At which biaxial strain in the (001) plane does the mean nearest-neighbour distance of CuAgAu2Sn2 (Cmcm) reach 2.7359 Å, within 0.0020 Å? Calculations with r2SCAN in VASP 6.6.1 answer this. Calculations can be done at -1.2, 0, +1.2 and +2.4 % and at no other setting.

The first run, at 0 %, gives 2.7257 Å. It is known that stretching a crystal usually moves its atoms apart. With the current value too low, the search continues at +2.4 %, which yields 2.7442 Å. A linear estimate from the last two runs puts the target at about +1.3 %. The nearest available setting, +1.2 %, gives 2.7358 Å. This is within the tolerance, and the search ends.